## A search among films with (001) faces that contain oxygen for a given ionisation energy

The task is to identify which of 8 films with (001) faces that contain oxygen has an ionisation energy within 0.09 eV of 6.38 eV, calculating the ionisation energy with PBEsol in VASP 6.6.1 for one candidate at a time.

Earlier calculations give the mean nearest-neighbour distance of each candidate, listed below.

| candidate | crystal structure | film | mean nearest-neighbour distance (Å) |
|---|---|---|---|
| LiGaO2(001) | P4_12_12 | 9.6 Å | 1.8345 |
| HfGeO4(001) | I4_1/a | 5.2 Å | 1.8312 |
| Mg2ZnO3(001) | Immm | 9.0 Å | 2.0349 |
| BeO(001) | P4_2/mnm | 6.7 Å | 1.5798 |
| MnWO4(001) | P2/c | 7.5 Å | 1.8605 |
| MgZnO2(001) | – | 12 Å, Zn at the surface | 2.0667 |
| SiO2(001) | P4_32_12 | 7.0 Å | 1.5851 |
| LiAlO2(001) | P4_12_12 | 14.1 Å | 1.7787 |

The search draws on a trend seen earlier for films with (001) faces that contain oxygen: a larger mean nearest-neighbour distance mostly comes with a lower ionisation energy.

We start with HfGeO4(001): 7.46 eV.

That is too high, so a crystal with a larger mean nearest-neighbour distance comes next: Mg2ZnO3(001), with a mean nearest-neighbour distance of 2.0349 Å. It gives 4.36 eV.

A straight line through the last two results puts the target at a mean nearest-neighbour distance of about 1.9022 Å. Of the remaining crystals, MnWO4(001) comes nearest (1.8605 Å) and gives 5.26 eV.

Below target, so the search moves to LiGaO2(001), with a smaller mean nearest-neighbour distance (1.8345 Å), and obtains 6.38 eV.

This is the crystal the search was looking for.